This section follows a search for the pressure at which the band gap of Al2O3 (R-3c) equals 6.82 eV within 0.03 eV, using PBE in FLEUR. The crystal structures used here had been relaxed beforehand with PBEsol. Runs exist for 0, 5, 10 and 15 GPa and for no other settings, so the question has to be answered on this grid.

Our first run is at 10 GPa. It gives 6.60 eV. This value lies below the target. One run alone does not tell us in which direction to go, so we try 15 GPa next and obtain 6.81 eV. Since this lies within the tolerance, no further runs are needed. In total the search took two runs.